Which of 10 crystals of space group Pbam has a minimum direct gap of 2.3 eV, within 0.1 eV? The minimum direct gap is calculated for one candidate at a time with PBEsol in Quantum ESPRESSO.

Earlier calculations provide these values of the formation energy:

```
candidate    formation energy (eV/atom)
Ta2O5                           −2.8217
Cs2HgTe2                        −0.7472
Zn2SiO4                         −1.9672
PbZrO3                          −2.5625
In4PbI6                         −0.6541
Nb2Pd3S8                        −0.7744
Mg2SiO4                         −2.7813
Tl4PbI6                         −0.7846
Nb2O5                           −2.6366
Al2Ga2Bi2S9                     −0.6432
```

For crystals of space group Pbam, the minimum direct gap mostly falls as the formation energy rises. Earlier results show this. The choice of the next candidate follows it.

The first run is for Al2Ga2Bi2S9. Its minimum direct gap is 1.2 eV. The result is below the target. The next candidate should have a lower formation energy. Zn2SiO4, at −1.9672 eV/atom, gives 2.3 eV. This crystal is the match. The search took two runs.